**Ge3Sn4C (P-43m): adjusting pressure to obtain a required lattice parameter a**

The lattice parameter a of Ge3Sn4C (P-43m) is to be brought to 5.7629 Å, within 0.0070 Å, by adjusting the pressure. All runs use SevenNet-0 in SevenNet. Calculations are available only at the following settings: 0, 1.5, 3 and 4.5 GPa.

A first calculation is made at 0 GPa, with the result 5.9137 Å. At this stage the result is too high. It is known that pressure usually shortens the lattice parameters. The search therefore moves to 1.5 GPa, where the value is 5.8565 Å.

On a linear estimate from the last two runs, about 4.0 GPa is required. The run at 4.5 GPa, closest to this, gives 5.7654 Å. The value is sufficiently close to the target of 5.7629 Å, and the search is complete after three runs.